The target is a transverse speed of sound of 2.566 km/s, within 0.040 km/s, among 13 crystals that contain iron. We evaluate the candidates singly with MACE-MPA-0 in MACE 0.3.16.

From earlier calculations, the volume per atom of each candidate is known:

| candidate | structure | volume per atom (Å³) |
|---|---|---|
| GaFe5 | Cmmm | 12.16 |
| Fe3Co | Fm-3m | 11.77 |
| Ba2NbFeO6 | P4/mmm | 13.98 |
| Fe2Ni3 | R-3m | 11.34 |
| BeFeCo2 | Heusler | 10.35 |
| ZnFe5 | Cmmm | 12.14 |
| Mn2Fe3Ni5 | P2/m | 11.58 |
| Fe2CoNi | Pmm2 | 11.54 |
| Mg2FeB6 | C2/m | 8.81 |
| V6FeGe | Pm-3 | 12.72 |
| Fe3Co2Pd | P-3m1 | 12.50 |
| TaFeSb | half-Heusler | 17.17 |
| FePd | NiAs type | 14.07 |

The choice follows a trend in earlier results for crystals that contain iron: a larger volume per atom usually comes with a lower transverse speed of sound.

Our first calculation, on Fe2Ni3, returns 3.004 km/s. Since the value lies above the target, we choose a larger volume per atom and calculate Fe3Co2Pd (12.50 Å³), which gives 2.789 km/s. A linear estimate from the last two results suggests a volume per atom of about 13.70 Å³. Among those left, Ba2NbFeO6 is closest with 13.98 Å³. Its result is 3.546 km/s. The result for Ba2NbFeO6 moves away from the target, against the rule of thumb, so the volume per atom is not all that counts. The search goes on. Since the value lies above the target, we choose a larger volume per atom and calculate TaFeSb (17.17 Å³), which gives 2.426 km/s. The value falls short, so we move to FePd, with a smaller volume per atom of 14.07 Å³. It returns 2.559 km/s. This crystal meets 2.566 km/s, and the search concludes.